Target: strain normal to the plane of MgZnO2 (P3m1) equal to 1.493 % ± 0.300 %, varying the biaxial strain in the (0001) plane. Method: rigid-ion Morse, run in LAMMPS 22 Jul 2025. Only the settings -2, -1, +1 and +2 % can be computed.

Starting at +2 %, the result is -3.816 %. The current result is too low, and a crystal that is stretched in a plane usually gets thinner across it. The search therefore moves to +1 %. Result: -1.655 %. A straight line through the last two runs reaches the target at about -0.5 %. The nearest available setting is -1 %, which gives 1.389 %. The result lies within the tolerance, so the search ends here.